Question: which of 11 crystals of space group P3m1 reaches a minimum direct gap of 1.01 eV, within 0.10 eV? I compute candidates one by one using LDA in ABINIT. All calculations start from structures relaxed with PBEsol. For guidance, here is the mean atomic mass of each candidate, known beforehand.

| candidate | mean atomic mass (u) |
|---|---|
| Y2GaN3 | 48.3 |
| Ca2SbCl | 59.3 |
| Zn2SeS | 60.4 |
| ScAl7N8 | 21.6 |
| Al4GaBN6 | 22.7 |
| GaAlN2 | 31.2 |
| Pb2SeS | 131.4 |
| AlB2N3 | 15.1 |
| YAl7N8 | 24.4 |
| ScAlP2 | 33.5 |
| YAl4BN6 | 24.3 |

For crystals of space group P3m1, earlier results show mean atomic mass and minimum direct gap mostly moving in opposite directions: a higher mean atomic mass usually means a smaller minimum direct gap. I pick candidates accordingly.

I start with YAl7N8, which gives 2.56 eV.

The result is above the target. Next is Ca2SbCl, whose mean atomic mass is higher at 59.3 u. It gives 1.25 eV.

Fitting a straight line to the last two results gives a mean atomic mass of about 65.7 u. The nearest candidate left is Zn2SeS, at 60.4 u, which gives 1.34 eV.

For Zn2SeS, the value went the wrong way, which shows that the mean atomic mass is only part of the picture. As the result lay above the target, Pb2SeS was taken next for its higher mean atomic mass of 131.4 u, and it gave 1.02 eV.

It matches the target of 1.01 eV, and I stop after four runs.